There are 8 crystals of space group P4/nmm that contain arsenic to choose from, and the one wanted has a bulk modulus of 205.0 GPa, to within 5.0 GPa. Its bulk modulus is found by calculations with PBE in VASP, done for one candidate after another. Earlier calculations give the formation energy for every candidate, as shown in the following table.

| candidate | formation energy (eV/atom) |
|---|---|
| SrCoAgAs2 | −0.563 |
| NbAsO5 | −1.931 |
| BaZnAsF | −1.907 |
| MnWAs | 0.149 |
| MoSiAs | −0.262 |
| TaAsO5 | −2.003 |
| WSiAs | −0.068 |
| LiBeAs | −0.486 |

Among crystals of space group P4/nmm that contain arsenic, a higher formation energy has mostly been found together with a higher bulk modulus in earlier results, so this helped decide which candidate to try next.

For the first candidate, BaZnAsF, the calculated bulk modulus is 49.0 GPa. The result lies below the target, so MnWAs is tried next, as its formation energy is higher (0.149 eV/atom). It gives 203.7 GPa. This result is close enough to the target of 205.0 GPa, so the search ends with this crystal after two runs.